The task is to find, among 10 crystals of space group P6_3mc, one whose Debye temperature equals 382.19 K within 10.00 K. Each candidate is calculated in turn with the unnamed code at the PBEsol level. Earlier calculations have given the mean nearest-neighbour distance for every candidate. These values are collected below.

| candidate | mean nearest-neighbour distance (Å) |
|---|---|
| Zn2HgTe3 | 2.6612 |
| Zr2Mo2SiC3 | 2.2452 |
| AlGaInP3 | 2.3911 |
| ScCdGe | 2.7760 |
| CaAlAsO | 2.0754 |
| CaGaAsO | 2.1244 |
| TaSiC2 | 1.9555 |
| Mg2Pt3O8 | 2.0013 |
| LiYGe | 2.6915 |
| NaCdP | 2.6322 |

The choice is guided by earlier results for crystals of space group P6_3mc, in which the Debye temperature is mostly lower where the mean nearest-neighbour distance is larger.

Starting with Zr2Mo2SiC3, the result is 634.53 K.

Too high a value calls for a larger mean nearest-neighbour distance, and ScCdGe, with 2.7760 Å, is calculated next, yielding 265.85 K.

By a straight line through the last two points, the target lies near a mean nearest-neighbour distance of 2.6085 Å. NaCdP, with 2.6322 Å, comes closest and gives 240.86 K.

For NaCdP, the rule of thumb fails, as the result departs from the target. Other factors besides the mean nearest-neighbour distance must play a part, and the search proceeds. As the value lies below the target, AlGaInP3 is selected, having a smaller mean nearest-neighbour distance of 2.3911 Å. It gives 386.33 K.

The crystal looked for is thus identified, its result matching the target of 382.19 K.